### Which share of Ga replaced by In sets the lattice parameter b of GaAlN2 (Cm) to a given value

For GaAlN2 (Cm), I searched for the share of Ga replaced by In that gives a lattice parameter b of 9.83 Å within 0.03 Å, using PBE in VASP. The setting can only take the values 0, 33.3, 66.7 and 100 %.

First run, at 33.3 %: 9.68 Å.
Too low. With a single point the direction is unknown, so a second run at 100 %: 10.02 Å.
A straight-line estimate through the last two runs gives about 63 %. Running the nearest setting, 66.7 %, yields 9.85 Å.
This meets the target within the tolerance. Total: three runs.

For reference, here are the runs in the sequence they were done.

| share replaced (%) | b (Å) |
|---|---|
| 33.3 | 9.68 |
| 100 | 10.02 |
| 66.7 | 9.85 |